### Determination of the pressure that yields a prescribed mean nearest-neighbour distance in WSi2 (I4/mmm)

Calculations with PET-OMAD-S in UPET 0.3.1 are used to find the pressure for which WSi2 (I4/mmm) attains a mean nearest-neighbour distance of 2.593 Å, to within 0.001 Å. The settings considered here are restricted to 0, 2.5, 5 and 10 GPa.

A first calculation at 10 GPa gives 2.569 Å. It is known that pressure usually brings the atoms closer together. With the current value too low, the calculation was therefore repeated at 2.5 GPa, which yielded 2.587 Å. A linear estimate from the last two runs places the target near 0.0 GPa. The closest setting available is 0 GPa, and it yields 2.593 Å. This lies within the tolerance, and the search was concluded after three runs.